Among 15 films that contain nickel, we look for one with a maximum atomic spin moment of 1.833 μB, to within 0.100 μB. Each candidate is calculated in turn with PBEsol, using GPAW.

The following table lists the mean nearest-neighbour distance for each candidate, taken from earlier calculations.

| candidate | crystal structure | film | mean nearest-neighbour distance (Å) |
|---|---|---|---|
| CrNiAs2(11-20) | – | 7 Å, Cr at the surface | 2.3937 |
| FeNi(100) | P4/nmm | 4.9 Å | 2.4039 |
| Fe3Ni(010) | Cmmm | 3.9 Å | 2.3886 |
| Co2NiCu(100) | I4/mmm | 6.9 Å | 2.3826 |
| FeNi2Pt(110) | Pmmm | 6.3 Å | 2.4892 |
| CoNiSiGe(110) | Pmm2 | 6.7 Å | 2.3205 |
| FeNiB2(010) | Pmc2_1 | 11.7 Å | 1.9260 |
| MnNi2Sb(110) | Heusler | 6.3 Å | 2.5199 |
| CeNi2Ge2(100) | I4/mmm | 6.1 Å | 2.4355 |
| NiCu(001) | P4/nmm | 14.1 Å | 2.4535 |
| Fe2Ni3(001) | – | 9 Å, Fe at the surface | 2.4487 |
| MnNi(110) | CsCl type | 4.1 Å | 2.4112 |
| CoNiCu(100) | Imm2 | 6.2 Å | 2.3765 |
| Fe2NiPt(110) | Pmmm | 6.4 Å | 2.4895 |
| Fe5Ni2(110) | – | 14 Å, Ni at the surface | 2.3935 |

We are guided by earlier results for films that contain nickel, in which those with a larger mean nearest-neighbour distance mostly show a larger maximum atomic spin moment.

1. The search begins with Fe5Ni2(110), whose maximum atomic spin moment turns out to be 2.462 μB.
2. We are above the target, so we move to a smaller mean nearest-neighbour distance and take CoNiSiGe(110) (2.3205 Å). The result is 0.198 μB.
3. A straight line through the last two results puts the target at a mean nearest-neighbour distance of about 2.3732 Å. Of the remaining candidates, CoNiCu(100) comes nearest (2.3765 Å), and it gives 1.858 μB.

That matches the target of 1.833 μB, so this crystal is the one sought.